The question is at which biaxial strain in the (11-20) plane the band gap of Ga3InP4 (R3m) reaches 0.65 eV, within 0.02 eV. We answer it with PBE calculations in CP2K. Before these calculations, the structures had been relaxed with PBEsol. The available runs are at 0, +0.8, +1.6 and +2.4 % only.

The first calculation is at 0 %, and it gives 1.05 eV. The first run used an end of the available range and gave a value above the target. Only settings on one side remain, so +0.8 % is run next. It gives 0.94 eV. From the last two runs, a straight line gives about +2.91 %. Closest available is +2.4 %, which gives 0.66 eV. The result matches 0.65 eV within the tolerance, which ends the search after three runs.